The goal is a Fermi velocity of 4.740 ×10⁵ m/s for TiTaC2 (R3m), give or take 0.007 ×10⁵ m/s. The question is what biaxial strain in the (0001) plane gets there. We use revPBE calculations in GPAW 26.7.0 to find out. The structures themselves were not relaxed here. That was done before, with PBE. Runs were possible at a fixed set of settings only. These were -2, -1, 0, +1 and +2 %.

A first calculation at +1 % gives 4.803 ×10⁵ m/s. The result is above the target. We need a second point to learn the direction. At +2 %, we get 4.738 ×10⁵ m/s. The target is reached, and the search ends after two runs. Exactly 4.740 ×10⁵ m/s would lie near +1.97 %, if we interpolate between the runs.